This section seeks, among 10 crystals that contain scandium, one whose effective hole mass is 0.45 mₑ within 0.05 mₑ. Each candidate is calculated in turn with LDA (VWN) in FLEUR. All calculations start from structures relaxed earlier with PBEsol. Values of the band gap, known from earlier calculations, are collected below for all candidates.

```
candidate           band gap (eV)
YScInN3 (I4mm)              0.546
ScTaO4 (P-4m2)              2.506
ScAlGaN3 (P3m1)             1.248
LaScO3 (P3m1)               3.472
ScAl2N3 (P3m1)              2.849
Sc2BiBrO4 (P4/mmm)          2.179
Sc4AlGaN6 (C2/m)            0.592
YScN2 (P3m1)                1.165
ScInN2 (I4_1/amd)           1.526
ScAl5N6 (C2/m)              2.514
```

Among crystals that contain scandium, a larger band gap has mostly gone with a larger effective hole mass in earlier results, and the choice of candidates follows this.

With Sc2BiBrO4 as the first candidate, the result is 1.30 mₑ.

Next comes Sc4AlGaN6, chosen for its smaller band gap of 0.592 eV because the last result was too high, and it yields 0.44 mₑ.

Here the tolerance is met, and this crystal is the one that was looked for.